The goal is a crystal with a volume per atom of 36.77 Å³, within 0.60 Å³, from among 10 crystals that contain tellurium. Each candidate is computed separately using PBEsol in VASP. The mean atomic mass of each candidate is already known and is listed below.

\begin{tabular}{lrr}
\hline
candidate & structure & mean atomic mass (u) \\
\hline
ZrTeO5 & Amm2 & 42.7 \\
TaFeTe2O2 & Cmmm & 87.3 \\
Cd4TeS3 & Pmm2 & 84.2 \\
Ge6TeSe2S3 & P2/m & 68.1 \\
CaSnTe2 & P4/mmm & 103.5 \\
MgHg2PbTe4 & R3m & 142.9 \\
MoTe2 & Pa-3 & 117.0 \\
Ag4TeS5 & I4/m & 71.9 \\
CaPbTe2 & R-3m & 125.6 \\
Rb2Cu2TeSe & P4mm & 84.1 \\
\hline
\end{tabular}

In earlier results for crystals that contain tellurium, the mean atomic mass and the volume per atom mostly rise together: a higher mean atomic mass comes with a larger volume per atom. The search uses this.

1. The first candidate is ZrTeO5. Its volume per atom comes out as 14.47 Å³.
2. This is too low, so a crystal with a higher mean atomic mass is next: MgHg2PbTe4, with 142.9 u. It gives 36.92 Å³.

The search is complete. This crystal is the one that was looked for.